Which of 8 crystals that contain tungsten has a density of 18.39 g/cm³, to within 0.30 g/cm³? The density is calculated for one candidate after another with PBEsol in VASP. Each candidate comes with a known mean atomic mass, listed here.

```
candidate,structure,mean atomic mass (u)
CrWN2,P-62m,66.0
ReW3,Immm,184.4
TaWMoN3,Amm2,83.8
AlW3MoS8,R3m,71.6
W3N2,R-3m,115.9
Zr2WMo3N6,Cm,61.5
AlW2C,P6_3/mmc,101.7
CoAgW4,R-3m,150.4
```

Among crystals that contain tungsten, a higher mean atomic mass has mostly gone with a higher density in earlier results, and the choice here follows this.

The search begins with Zr2WMo3N6, which gives 9.68 g/cm³.

Too low. Next is CoAgW4, whose mean atomic mass of 150.4 u is higher, with a result of 15.69 g/cm³.

Since the result is too low, ReW3 is chosen next for its higher mean atomic mass of 184.4 u, and it gives 19.82 g/cm³.

With three runs completed, the search comes to an end without finding the wanted crystal. Both the results and the rule behind the search point to a mean atomic mass between 150.4 u and 184.4 u. Among the candidates not yet computed, none has a value in that interval. The best result remains ReW3's, with 19.82 g/cm³.